At which thickness of a film with (100) faces does the surface energy of TaGa3 (I4/mmm) reach 1.83 J/m², within 0.01 J/m²? You answer this with PBEsol calculations in SIESTA 5.4.2. For this task, you pick your runs from 3.8, 5.7, 7.6 and 9.5 Å and from nothing else.

A first calculation at 5.7 Å gives 1.81 J/m². That is too low, and one run does not show which way to go, so the second run uses 9.5 Å. It gives 1.71 J/m². The direction was wrong. A run at 3.8 Å, on the opposite side, gives 1.83 J/m². The value is within the tolerance, and the search ends after three runs.